**Finding the biaxial strain in the (001) plane that gives MgCd2HgSe4 (I-42m) the right mean nearest-neighbour distance**

At what biaxial strain in the (001) plane does MgCd2HgSe4 (I-42m) arrive at a mean nearest-neighbour distance of 2.586 Å, give or take 0.001 Å? The search below answers this with LDA calculations in CP2K 2026.2. Because runs can only be performed at -2.4, -1.2, 0, +1.2 and +2.4 %, the question comes down to choosing among these settings.

At +1.2 %, the opening run comes out at 2.592 Å.

So far the result is too high. Physics offers a guide here: stretching a crystal usually moves its atoms apart. Following that hint, the next run uses 0 % and yields 2.586 Å.

That falls inside the tolerance, which brings the search to a close.